Identifying a candidate with the required Debye temperature among crystals of space group I4/mmm

The aim is to find which of 11 crystals of space group I4/mmm has a Debye temperature of 742.82 K, to within 20.00 K. The Debye temperature is calculated for one candidate at a time with PBEsol in VASP.

For each candidate, the mean atomic mass is available in advance, as follows.

| candidate | mean atomic mass (u) |
|---|---|
| ZrPd2Si2 | 72.0 |
| AuPdSn | 140.7 |
| ZrCo2Si2 | 53.1 |
| Ge3Te2Se | 92.0 |
| Cs5Sr2Sb3 | 120.5 |
| In | 114.8 |
| Ti4CN2 | 33.1 |
| Mg2Sb | 56.8 |
| ZrHf2C3 | 80.7 |
| Bi2SeO2 | 105.8 |
| SrRh2Ge2 | 87.7 |

Earlier results for crystals of space group I4/mmm show that those with a higher mean atomic mass mostly have a lower Debye temperature, and this guides the choice of candidates.

ZrPd2Si2 is taken first, and its Debye temperature is 376.16 K. This is too low, so a crystal with a lower mean atomic mass comes next: Ti4CN2, whose mean atomic mass is 33.1 u. It gives 775.01 K. This is too high, so a crystal with a higher mean atomic mass comes next: ZrCo2Si2, whose mean atomic mass is 53.1 u. It gives 587.46 K. No crystal meeting the requirement was identified. The results gathered so far, together with the selection rule, indicate a mean atomic mass in the range 33.1 u to 53.1 u. There is no untried candidate in that range. Of the crystals examined, Ti4CN2 came nearest, at 775.01 K.